## The search for a given lattice parameter a among crystals of space group P1 that contain chlorine

Which of 15 crystals of space group P1 that contain chlorine has a lattice parameter a of 6.017 Å, within a tolerance of 0.020 Å? To answer this, the lattice parameter a of individual candidates is calculated in turn with PBE+D3(BJ) in VASP.

The mean atomic mass of each candidate is already known and is listed in the following table.

```
candidate     mean atomic mass (u)
ZrHfBr7Cl                     86.4
Mg2Zn2Br3Cl5                  49.7
HfTiBrCl7                     55.4
Zr2Br3Cl5                     59.9
HfTiBr5Cl3                    73.2
Zr2Br7Cl                      77.7
ZrHfBr2Cl6                    64.2
TiBrCl3                       46.8
YTaBr2Cl6                     64.2
SbI3Cl5F3                     61.4
ZrHf2TiCl16                   53.2
SbI3ClF7                      55.9
Zr2Br5Cl3                     68.8
Ti2Br3Cl5                     51.3
ZrBr3Cl                       73.3
```

Earlier results for crystals of space group P1 that contain chlorine show that those with a higher mean atomic mass mostly also have a larger lattice parameter a. This tendency guides the choice of candidates here.

For HfTiBr5Cl3, the first crystal considered, the lattice parameter a comes out as 6.201 Å. Since the result exceeds the target, the next candidate is chosen with a lower mean atomic mass. This is ZrHfBr2Cl6, with a mean atomic mass of 64.2 u, and its calculation yields 6.283 Å. With ZrHfBr2Cl6, the result diverged from the target in spite of the rule of thumb, which suggests that more than the mean atomic mass is involved. To lower the result, a candidate with a lower mean atomic mass is selected, namely Mg2Zn2Br3Cl5 (49.7 u). It yields 6.368 Å. The value obtained for Mg2Zn2Br3Cl5 moved in the wrong direction, indicating that the mean atomic mass is not all that governs the result. Since the result exceeds the target, the next candidate is chosen with a lower mean atomic mass. This is TiBrCl3, with a mean atomic mass of 46.8 u, and its calculation yields 6.027 Å. This crystal is therefore the one that was sought, and the search ends after four runs.